**Matching a target minimum direct gap among crystals that contain aluminium**

The question was which of 13 crystals that contain aluminium had a minimum direct gap of 0.853 eV, within 0.200 eV. The minimum direct gap was calculated for one candidate at a time with LDA in ABINIT. The calculations used structures previously relaxed with PBE. The following table gives the known mean atomic mass of each candidate.

```
candidate   structure  mean atomic mass (u)
AlGa2AsP2        P3m1                  50.5
AlIn2P3          P3m1                  58.3
AlGaInP3         Imm2                  50.7
Al5SbAs3P3         Cm                  47.9
Al5InAs3P3         Cm                  47.3
YSc2AlN4        I-4m2                  32.7
Al3InP4          P3m1                  40.0
AlBN2            P3m1                  16.5
GaAlP2            R3m                  39.7
RbAlSiO4         P6_3                  29.2
Al5Sb3As2       I-4m2                  65.0
Al2O3            R-3c                  20.4
Al3Ga2BN6        P3m1                  26.3
```

In earlier results for crystals that contain aluminium, those with a higher mean atomic mass tended to have a smaller minimum direct gap. Candidates were chosen with this in mind.

First, AlGaInP3 was taken, giving a minimum direct gap of 1.166 eV. The value lay above the target, so AlIn2P3, with a higher mean atomic mass (58.3 u), followed. It gave 0.847 eV. This crystal matched the target of 0.853 eV, and the search was ended after two runs.